At which biaxial strain in the (001) plane does the density of TiH (P4_2/mmc) hit 4.000 g/cm³, within 0.010 g/cm³? We find out by running r2SCAN calculations in GPAW. The choice is restricted to the settings we can actually run, which are -2.4, -1.2, 0, +1.2 and +2.4 %.

Our first run is at 0 %. It comes out at 4.101 g/cm³. So far the result is too high. We know that stretching a crystal usually lowers its density, so that points to +1.2 % as the next setting. It gives 4.049 g/cm³. A linear estimate from the last two points puts the target near +2.3 %, so we run the closest setting, +2.4 %, and get 4.000 g/cm³. Close enough to the target of 4.000 g/cm³, so we are done after three runs.